We want the density of Zr2HfTaN4 (P3m1) at 11.23 g/cm³, within 0.01 g/cm³, and need the biaxial strain in the (0001) plane that gets us there. Method: PET-OMAD-S, program: UPET. The available settings are limited to -1.5, -1, -0.5 and 0 %, and the answer must be sought among these.

The first run, at 0 %, gives 11.01 g/cm³. −1 % is the next setting to try, since the current value is too low and stretching a crystal usually lowers its density. It comes out at 11.15 g/cm³. A straight line through the last two runs hits the target at about −1.57 %. The nearest available setting is −1.5 %, which gives 11.23 g/cm³. That matches 11.23 g/cm³ within the tolerance. Search finished.

To keep track, the runs just described are listed here in the order they were made.

```
strain (%)  density (g/cm³)
0                     11.01
−1                    11.15
−1.5                  11.23
```